**Finding the share of As replaced by P at which AlInBiAs (R3m) reaches a set mean nearest-neighbour distance**

Target: a mean nearest-neighbour distance of 2.510 Å for AlInBiAs (R3m), with a tolerance of 0.003 Å. The setting to vary is the share of As replaced by P, and the calculations use r2SCAN+rVV10 in the unnamed code. We can only run the calculations at 0, 33.3, 66.7 and 100 %.

The search opens with a run at 100 %, which gives 2.504 Å.

The value from the first run, made at the extreme setting, is too low. With only one direction left, we take 66.7 % next. The result is 2.518 Å.

We end the search without a match. The neighbouring settings 66.7 % and 100 % bracket the target of 2.510 Å, yet both miss the tolerance. 100 % comes closest, giving 2.504 Å, and a linear estimate puts the target at about 86 %.